One by one, 10 crystals of space group I4/mmm that contain oxygen are calculated with SevenNet-l3i5+D3(BJ) in SevenNet, with the goal of finding a maximum zone-centre phonon frequency without LO shift of 1068.5 cm⁻¹ within 20.0 cm⁻¹. As a starting point, the following table gives the mean nearest-neighbour distance of each candidate, taken from earlier calculations.

| candidate | mean nearest-neighbour distance (Å) |
|---|---|
| La2TeO2 | 2.6088 |
| Na2La2Sn3O10 | 2.0981 |
| Li2MgSb2O7 | 2.0211 |
| Gd2TeO2 | 2.5025 |
| Zr4HfO10 | 2.2085 |
| Y2TeO2 | 2.4775 |
| Li2MgTa2O7 | 2.0231 |
| Na2La2Zr3O10 | 2.1215 |
| Sr4Sb2O | 2.8187 |
| Na2La2Si3O10 | 1.8904 |

Within crystals of space group I4/mmm that contain oxygen, earlier results link a larger mean nearest-neighbour distance to a lower maximum zone-centre phonon frequency without LO shift in most cases, which offers a guide for the search.

For Sr4Sb2O, the first candidate, the calculated maximum zone-centre phonon frequency without LO shift is 307.1 cm⁻¹.

This is too low, so a crystal with a smaller mean nearest-neighbour distance is chosen next: Na2La2Si3O10, with a mean nearest-neighbour distance of 1.8904 Å. It gives 1068.6 cm⁻¹.

Since this result falls within the tolerance, this is the crystal that was sought, found after two runs.